Search over share of Cu replaced by Ni for a given distance to the site's neighbours in CoCu4 (C2/m)

EAM calculations in LAMMPS 22 Jul 2025 are used to find at which share of Cu replaced by Ni the distance to the site's neighbours of CoCu4 (C2/m) equals 2.5533 Å, within 0.0007 Å. Calculations can be carried out only at the following settings: 0, 4.17, 8.33 and 12.5 %.

At 8.33 %, the first run gives 2.5393 Å. Since the value is too low and a single run gives no direction, a second run follows at 0 %, giving 2.5528 Å. This is within the tolerance of the target, and the search ends.